We search 8 crystals that contain silver for one with an elastic constant C12 of 76.7 GPa, within 4.0 GPa, and calculate each candidate in turn with r2SCAN in the unnamed plane-wave code.

For each candidate, we already know the formation energy from previous calculations. The table collects these values.

```
candidate   structure  formation energy (eV/atom)
Ga3Ag2          P-3m1                       0.120
NiCu2Ag        I4/mmm                       0.164
Ti3Co4Ag         R-3m                      −0.144
TiAl2Ag         I-4m2                      −0.156
InAgSe2          R-3m                      −0.470
Ag2HgSiTe4      I-42m                      −0.136
K2AlAgCl6       Fm-3m                      −1.749
LiAgB2C2        P-3m1                      −0.062
```

Among crystals that contain silver, a higher formation energy mostly goes with a higher elastic constant C12, according to earlier results. This guides which candidate we try. For LiAgB2C2, the first candidate, we get 121.4 GPa. Too high, so we pick TiAl2Ag, with a lower formation energy of −0.156 eV/atom, and get 94.6 GPa. The result is too high. Next comes InAgSe2, whose formation energy is lower at −0.470 eV/atom, and it yields 48.9 GPa. No untried candidate lies in the range the search now points to. The results and the search rule call for a formation energy between −0.470 eV/atom and −0.156 eV/atom. The closest we get is 94.6 GPa, for TiAl2Ag, so the search ends without a match.